### Finding the thickness of a film with (110) faces that gives BAs (zinc blende) the mean nearest-neighbour distance we want

This example shows how to search for the thickness of a film with (110) faces that brings the mean nearest-neighbour distance of BAs (zinc blende) to 2.066 Å, within 0.002 Å. Each run is a SevenNet-l3i5 calculation in SevenNet 0.13.0. Each calculation has to use one of the settings listed here: 5.1, 10.2, 15.3 and 20.4 Å.

We begin at 15.3 Å, which gives 2.060 Å. That is too low, and a single run cannot tell us which way to go, so we make a second run at 10.2 Å. It gives 2.049 Å. The last step went the wrong way, so we try 20.4 Å, on the other side. It gives 2.066 Å. This is near enough to 2.066 Å, so we stop after three runs.